We want to find, among 12 crystals that contain scandium, a crystal whose band gap is 2.781 eV, allowing 0.100 eV. The band gap is calculated for one candidate after another with PBEsol in VASP 6.6.1. Before choosing, we list the mean nearest-neighbour distance of each candidate, which earlier calculations have already provided.

| candidate | structure | mean nearest-neighbour distance (Å) |
|---|---|---|
| KScHf2O6 | Amm2 | 2.0813 |
| ScIn3N4 | Cm | 2.1260 |
| Ca2ScAsO6 | I4/m | 1.9789 |
| YSc2AlO6 | R-3 | 1.9928 |
| ScTaFe2 | Heusler | 2.6219 |
| ScH2 | fluorite | 2.0474 |
| Mg2ScCuS4 | I-42m | 2.3585 |
| Sc3Si2N3O4 | I-4m2 | 1.9111 |
| Li4ScNbN4 | P2/m | 2.0273 |
| Sc3AlN4 | Pm-3m | 2.1973 |
| Sc6ZnInC2 | P4/mmm | 2.4253 |
| ScGa2Ni2 | I4/mmm | 2.4490 |

We are guided by earlier results for crystals that contain scandium, in which those with a larger mean nearest-neighbour distance mostly show a smaller band gap.

First we calculate YSc2AlO6 and obtain 4.384 eV. The result exceeds the target. Next comes Sc3AlN4, with a larger mean nearest-neighbour distance of 2.1973 Å, and it gives 0.270 eV. The straight line through the two most recent results meets the target at a mean nearest-neighbour distance near 2.0725 Å. So KScHf2O6 is next, at 2.0813 Å, and it gives 3.454 eV. Treating the last two results as lying on a straight line, we expect the target near a mean nearest-neighbour distance of 2.1058 Å. We take ScIn3N4, whose mean nearest-neighbour distance of 2.1260 Å is closest, and get 0.723 eV. Here the search comes to an end, and without a result. What the computations and the guiding rule tell us is that the mean nearest-neighbour distance of the wanted crystal lies between 2.0813 Å and 2.1260 Å. None of the candidates still untried sits in that range. For reference, the closest we got was 3.454 eV, for KScHf2O6, across four runs in total.